# Finding the biaxial strain in the (001) plane that gives Fe7Ni (C2/m) the wanted maximum atomic spin moment

We want to find the biaxial strain in the (001) plane at which Fe7Ni (C2/m) has a maximum atomic spin moment of 2.05 μB, give or take 0.01 μB. To find it, we run LDA in VASP 6.6.1. We can only run the calculation at a fixed set of settings, namely -2, -1, 0, +1 and +2 %.

Our first setting is 0 %, and it gives 1.97 μB. That's under the target, and a single run doesn't show the direction. So we try -1 %, and that gives 1.93 μB. A straight line through the last two results hits the target at roughly +2.0 %. The nearest setting to that is +2 %, which gives 2.06 μB. This is close enough to the target of 2.05 μB, and we can stop.

Putting it all together, this table shows each run in the sequence we did them.

| strain (%) | max. spin moment of an atom (μB) |
|---|---|
| 0 | 1.97 |
| -1 | 1.93 |
| 2 | 2.06 |